At which biaxial strain in the (001) plane does Ti8CN7 (Cmmm) have a volume per atom of 10.12 Å³, within 0.02 Å³? To be answered by PBE calculations in VASP 6.6.1. Runs are available only at 0, +1, +2 and +3 %.

Run 1, at 0 %: 9.66 Å³. Because stretching a crystal usually gives it more volume, a value that is too low calls for a step toward +2 %. Run at +2 %: 9.97 Å³. A line through the last two results gives about +3.0 %. Nearest setting is +3 %, result 10.12 Å³. The result is close enough to 10.12 Å³. Search ends.